## A search among crystals that contain barium for a given effective hole mass

This search goes through 9 crystals that contain barium to find one with an effective hole mass of 0.330 mₑ within 0.020 mₑ. The calculations use rev-vdW-DF2 in CP2K 2026.2, one crystal at a time.

The table below gives the minimum direct gap of the candidates, as obtained in earlier calculations.

```
candidate         minimum direct gap (eV)
BaCdAsF (P4/nmm)                     1.02
BaPbO2 (Pma2)                        1.72
BaTiO3 (P4mm)                        2.24
BaZn2P2 (P-3m1)                      0.63
BaCdTeO (Cmcm)                       0.77
Ba3Te2Se (P-6m2)                     2.04
BaYSe2F (P4/mmm)                     1.69
BaLiSb (P-6m2)                       0.61
BaSe3 (P4/mbm)                       0.96
```

In earlier results for crystals that contain barium, crystals with a larger minimum direct gap were mostly found to have a larger effective hole mass. This is taken into account when selecting the next candidate. We start with BaTiO3, which gives 1.166 mₑ. This is too high, so a crystal with a smaller minimum direct gap is next: BaLiSb, whose minimum direct gap is 0.61 eV. It gives 0.151 mₑ. From a linear estimate through the last two results, the target lies near a minimum direct gap of 0.90 eV. The closest remaining candidate is BaSe3, at 0.96 eV, which gives 0.575 mₑ. Following a straight line through the last two results, the target should lie near a minimum direct gap of 0.76 eV. The closest remaining candidate, BaCdTeO at 0.77 eV, gives 0.329 mₑ. It matches the target of 0.330 mₑ within the tolerance, and the search stops after four runs.